Which of the films with (001) faces has the wanted electron affinity

There are 11 films with (001) faces to choose from. We want one whose electron affinity is 6.51 eV, within 0.20 eV, and we calculate one candidate at a time with PBE in the unnamed code.

The band gap of each candidate has been calculated before. These results are collected below.

<table>
<tr><th>candidate</th><th>crystal structure</th><th>film</th><th>band gap (eV)</th></tr>
<tr><td>PbSe(001)</td><td>rock salt</td><td>6.2 Å</td><td>1.3</td></tr>
<tr><td>PbS(001)</td><td>rock salt</td><td>15.1 Å</td><td>0.9</td></tr>
<tr><td>CaBr2(001)</td><td>–</td><td>11 Å, Ca at the surface</td><td>4.2</td></tr>
<tr><td>GeO2(001)</td><td>rutile</td><td>8.7 Å</td><td>0.5</td></tr>
<tr><td>GeSnO4(001)</td><td>P2_1/c</td><td>5.1 Å</td><td>1.2</td></tr>
<tr><td>HfGeO4(001)</td><td>I4_1/a</td><td>8.0 Å</td><td>3.5</td></tr>
<tr><td>ScAl2InO6(001)</td><td>P2_1/c</td><td>5.1 Å</td><td>2.2</td></tr>
<tr><td>Mg3Zn2O5(001)</td><td>Immm</td><td>22.7 Å</td><td>1.3</td></tr>
<tr><td>LiBr(001)</td><td>rock salt</td><td>8.3 Å</td><td>4.8</td></tr>
<tr><td>SnO2(001)</td><td>rutile</td><td>9.7 Å</td><td>0.5</td></tr>
<tr><td>SiGe6(001)</td><td>C2/m</td><td>9.2 Å, H-capped</td><td>0.7</td></tr>
</table>

In earlier results for films with (001) faces, crystals with a larger band gap mostly show a smaller electron affinity. The choice of candidate follows this trend.

The first candidate is Mg3Zn2O5(001), which gives 4.43 eV.

The result falls short of the target. So we look for a smaller band gap and take GeO2(001), with 0.5 eV. Its result is 6.55 eV.

We are now within the tolerance, so this is the crystal the search was meant to find.